**A crystal with a target volume per atom among crystals of space group Immm that contain oxygen**

I looked for a crystal among 13 crystals of space group Immm that contain oxygen with a volume per atom of 10.84 Å³ within 0.10 Å³, calculating one candidate at a time with rigid-ion Morse in LAMMPS 22 Jul 2025. The candidates and their known mean atomic masses are as follows.

```
candidate  mean atomic mass (u)
BaMg2O3                    39.0
Ti3SiO8                    25.0
Ti3SnO8                    32.5
TiSn3O8                    44.3
Li2TiO3                    18.3
Zr3GeO8                    39.5
ZrTiSi2O8                  26.9
TiGe3O8                    32.8
Zr2GeO6                    39.0
GeSn3O8                    46.4
TiSiSn2O8                  36.8
TiSi3O8                    21.7
Mg2NiO3                    25.9
```

Earlier results for crystals of space group Immm that contain oxygen point to a rule that holds for most of them: a higher mean atomic mass goes with a larger volume per atom. The candidates were picked on that basis. For BaMg2O3, the first candidate, the result is 13.33 Å³. The result is above the target, so I took TiSi3O8, with a lower mean atomic mass of 21.7 u. It gives 8.88 Å³. The last two results give a linear estimate of about 29.3 u for the mean atomic mass. Among the remaining candidates, ZrTiSi2O8 is nearest at 26.9 u. It gives 9.99 Å³. The linear estimate from the last two results is a mean atomic mass of about 30.9 u. The closest remaining candidate is Ti3SnO8, at 32.5 u, giving 10.84 Å³. This is the crystal in question. The search is finished after four runs.